A crystal with the wanted band gap among crystals that contain hafnium

Which of these 10 crystals that contain hafnium has a band gap of 0.46 eV, within 0.10 eV? I calculated the band gap one candidate at a time with PBE in VASP. Each candidate's mean atomic mass is already available. The list:

| candidate | mean atomic mass (u) |
|---|---|
| HfSn3S8 (R-3m) | 65.92 |
| Ba3HfO5 (I4/mcm) | 74.50 |
| HfSiGe2 (P3m1) | 87.96 |
| NaScHf2O6 (Amm2) | 52.09 |
| HfTiTaN3 (P3m1) | 74.89 |
| BaHfInSi2 (Cmmm) | 97.36 |
| Hf4TaC5 (R-3m) | 95.50 |
| Hf3VO8 (Cm) | 59.53 |
| Hf3Ti (P4/mmm) | 145.83 |
| ZrHfS4 (I-4m2) | 66.33 |

Past results on crystals that contain hafnium point one way. A higher mean atomic mass usually comes with a smaller band gap, and that helps decide what to try. Candidate 1 is HfSn3S8, with a band gap of 0.72 eV. That's too high, so next is a crystal with a higher mean atomic mass: HfTiTaN3, at 74.89 u. It gives 0.00 eV. A straight line through the last two results puts the target at a mean atomic mass of about 69.16 u. Among the remaining candidates, ZrHfS4 comes nearest, at 66.33 u. It gives 0.50 eV. That matches the target of 0.46 eV, and the search is done after three runs.